The question is which of 11 crystals that contain carbon has a density of 7.34 g/cm³, within 0.30 g/cm³. The density is calculated for one candidate at a time with PBE in GPAW.

The table below lists the mean atomic mass of each candidate, which is known in advance.

```
candidate          mean atomic mass (u)
ZrHfCN (P3m1)                        74
TaNbCN (R3m)                         75
YCoC2 (Amm2)                         43
TiNb5C5 (Cm)                         52
Ta2NbVC2 (P3m1)                      88
LaZn3C2 (P6/mmm)                     60
Si3GePb2C6 (P31m)                    54
Si2PbC3 (Imm2)                       50
ZrHfC2 (P4/nmm)                      73
SiC (R-3m)                           20
BaCNClO (P2_1/m)                     43
```

In crystals that contain carbon, the mean atomic mass and density have tended to move together in earlier results: a higher mean atomic mass mostly means a higher density. That guides the search.

Starting with YCoC2, the calculated density is 5.92 g/cm³. Too low, so the next choice is TiNb5C5, whose mean atomic mass is higher at 52 u. The result is 7.18 g/cm³. That is within tolerance, so this crystal is the answer to the search.